I wanted to find which of 13 crystals that contain lithium has an effective electron mass of 0.43 mₑ, within 0.03 mₑ, calculating the effective electron mass for one candidate at a time with PBE in VASP.

For each candidate, the band gap from earlier calculations is as follows.

| candidate | band gap (eV) |
|---|---|
| Li2AlBS4 (I-4) | 3.135 |
| LiIO3 (P6_3) | 3.624 |
| Li8HfO6 (R-3) | 5.424 |
| CsLiSO (P3m1) | 0.925 |
| LiTl2Bi3Se6 (C2/m) | 0.446 |
| LiAlF4 (R-3m) | 6.401 |
| LiGaAsI (R3m) | 0.681 |
| LiClO4 (Cmcm) | 5.738 |
| LiZr2SbO6 (P4/mmm) | 1.469 |
| SrLi2MgP2O8 (P-3) | 5.708 |
| BaSrLi8B4O12 (Cmmm) | 4.073 |
| Li2ZnSiGeO6 (P2) | 3.432 |
| Li2PbO2 (C2/c) | 2.375 |

For crystals that contain lithium, earlier results show that a larger band gap mostly goes with a larger effective electron mass, and I choose the next candidate on that basis.

Starting candidate: LiTl2Bi3Se6, result 0.17 mₑ.

Since the value falls short of the target, I took LiZr2SbO6, whose band gap is larger at 1.469 eV. The result was 0.45 mₑ.

This is the crystal the search was meant to find, and no further candidates need checking.